To find the biaxial strain in the (100) plane that brings the volume per atom of Mg2ZnCl6 (C2/m) to 22.18 Å³ (within 0.06 Å³), a series of PBE+D3(BJ) calculations was run in GPAW 26.7.0. Runs are available only at -1, 0, +1 and +2 %.

A first calculation at 0 % returns 21.70 Å³. The value so far is too low. Since stretching a crystal usually gives it more volume, the next run moves to +1 %, which gives 22.02 Å³. Continuing in the same direction to +2 % yields 22.33 Å³. For the neighbouring settings +1 % and +2 %, the results sit on either side of 22.18 Å³, but neither lies within tolerance. The search closes here without a match. Nearest is +2 % at 22.33 Å³, and linear interpolation suggests about +1.5 %.